The question to be answered is at which biaxial strain in the (110) plane the density of SrLaGaO4 (I4mm) reaches 6.51 g/cm³, within 0.01 g/cm³. It is answered by calculations with vdW-DF-cx in SIESTA 5.4.2. Only a limited set of settings is available for the calculations, namely -1.5, -0.75, 0, +0.75 and +1.5 %.

A starting value of 6.28 g/cm³ is obtained at +1.5 %. It is known that stretching a crystal usually lowers its density. With the current value too low, the setting is therefore moved to +0.75 %, and 6.34 g/cm³ is obtained. A straight line through the last two runs reaches the target at about -1.38 %. The nearest available setting is -1.5 %, which gives 6.51 g/cm³. The target of 6.51 g/cm³ is thus met within the tolerance, and the search is complete after three runs.